Which pressure gives Cr (bcc) the right mean nearest-neighbour distance

Here we're looking for the pressure that gives Cr (bcc) a mean nearest-neighbour distance of 2.417 Å, within 0.001 Å. The calculations are done with PBEsol in Quantum ESPRESSO. The runs are limited to 0, 2, 4, 6 and 8 GPa, with nothing in between.

We start at 0 GPa and get 2.437 Å. We know that pressure usually brings the atoms closer together. With the current value too high, the sensible next step is 4 GPa, and that gives 2.426 Å.

A linear estimate based on the last two runs says about 7.3 GPa. The nearest setting we have is 8 GPa, giving 2.415 Å. With the target between the runs at 4 GPa and 8 GPa, 6 GPa is the natural next step. It gives 2.421 Å. At this point there's nothing left to try: 6 GPa and 8 GPa are neighbours, 2.417 Å lies between their results, and both are outside the tolerance. The nearer one is 8 GPa, giving 2.415 Å. A linear estimate places the target at about 7.3 GPa.